### Matching a set minimum direct gap across crystals of space group I-42m

Among 12 crystals of space group I-42m, one with a minimum direct gap of 3.5 eV is sought. The tolerance is 0.1 eV. Calculations run one by one with the unnamed plane-wave code and r2SCAN+rVV10. The volume per atom of every candidate is known from earlier calculations. It is listed below.

```
candidate	volume per atom (Å³)
Al4SbAsP2	22.97
Li3PS4	19.22
Ca2AlAgTe4	36.62
MgBe3O4	7.89
KTi2BiO6	11.66
LaScGa2O6	10.88
Ag2WSe4	26.60
In4SbAsP2	28.25
LaGa2BiO6	11.53
Ga4SbAsP2	22.59
KZr2BiO6	13.63
KHf2BiO6	13.38
```

Among crystals of space group I-42m, a larger volume per atom mostly goes with a smaller minimum direct gap. This rule comes from earlier results. It is used to pick the next candidate.

For Ga4SbAsP2, the first candidate, the minimum direct gap is 1.0 eV. This is below the target. The next candidate should have a smaller volume per atom. The choice is MgBe3O4 (7.89 Å³), which gives 6.7 eV. The last two results, joined by a straight line, suggest a volume per atom of about 16.14 Å³. Among those left, KZr2BiO6 (13.63 Å³) is closest, and it gives 2.9 eV. The linear estimate from the last two results is a volume per atom of roughly 12.72 Å³. KHf2BiO6, with 13.38 Å³, is the closest of those left, and its result is 2.9 eV. A result that is too low calls for a smaller volume per atom. The candidate LaScGa2O6 has 10.88 Å³. It yields 3.6 eV. This crystal is the one that was looked for.